# How the biaxial strain in the (010) plane must be set to reach the wanted band gap in GaAl3N4 (Pm)

Task: determine the biaxial strain in the (010) plane for which the band gap of GaAl3N4 (Pm) equals 4.22 eV to within 0.02 eV, using r2SCAN calculations in the unnamed plane-wave code. The available settings are -2, -1, 0, +1 and +2 %. Runs cannot be performed anywhere else.

The first run, at 0 %, gives 4.15 eV. The value is below the target. With a single run the direction is unknown, so we try −1 %, which gives 4.23 eV. The result agrees with the target of 4.22 eV within the tolerance, so no further runs are needed. Exactly 4.22 eV corresponds, by interpolation, to about −0.87 %.